To find the strain along [010] under uniaxial stress at which K3Na2Cl5 (Immm) has a volume per atom of 27.415 Å³, within 0.020 Å³, a series of PET-MAD-S 1.6 calculations was run in UPET. Runs can be performed at -0.5, 0, +0.5 and +1 %, and at no settings in between.

A first calculation at -0.5 % returns 27.326 Å³. At this point the result is too low. It is known that stretching a crystal usually gives it more volume. This points the search toward +0.5 %, where the value is 27.532 Å³. A straight line through the last two runs reaches the target at about -0.07 %. The nearest available setting is 0 %, which gives 27.426 Å³. The value is close enough to the target, and the search ends after three runs.